**Tuning the lattice parameter a of TiNi4SiO8 (F-43m) by changing the share of Ni replaced by Zn**

We searched for the share of Ni replaced by Zn at which TiNi4SiO8 (F-43m) had a lattice parameter a of 8.42 Å, allowing a deviation of 0.01 Å. All runs used CHGNet 0.3.0 in the chgnet package. We could only run calculations at 0, 25, 50, 75 and 100 %, so we limited the search to these settings.

As a starting point we chose 50 %. The result was 8.36 Å. That was too low. To learn which way the value changed, we ran a second calculation at 25 %, which gave 8.33 Å. The last step went the wrong way, so we moved to the other side, to 75 %. It gave 8.38 Å. Still short of the target, we kept going in the same direction to 100 %. The result was 8.42 Å. This was within the tolerance, so the search stopped here.